The minimum direct gap is to be calculated with PBEsol in the unnamed code, one crystal at a time, until one of 11 crystals that contain oxygen is found with a value of 1.8 eV, within 0.1 eV. Before the search starts, the formation energy of the candidates is already available from earlier calculations. The values are collected here.

| candidate | structure | formation energy (eV/atom) |
|---|---|---|
| SrZrTiPbO6 | Pmm2 | −2.868 |
| CaGaAsO | P6_3mc | −1.637 |
| SnO2 | P3_221 | −1.351 |
| TaVO4 | Cmc2_1 | −2.461 |
| BaSrO2 | P-3m1 | −2.645 |
| GaInCu2O4 | C2/m | −1.241 |
| SrTiO3 | cubic perovskite | −3.257 |
| LaLuSc2O6 | R32 | −3.515 |
| SnO2 | I4/m | −1.455 |
| Ca2LiReO6 | Fm-3m | −2.339 |
| ZrHf2O6 | P-3m1 | −3.488 |

A guide for the search comes from earlier results for crystals that contain oxygen. Within this group, a higher formation energy mostly goes with a smaller minimum direct gap.

We start with LaLuSc2O6. Its minimum direct gap comes out as 3.8 eV. Since the value is too high, the next crystal should have a higher formation energy. The choice is CaGaAsO, at −1.637 eV/atom, and it yields 1.6 eV. Because the last result falls short of the target, Ca2LiReO6 is taken next for its lower formation energy of −2.339 eV/atom. Its result is 1.8 eV. The deviation is within the tolerance. The crystal sought has therefore been found after three runs.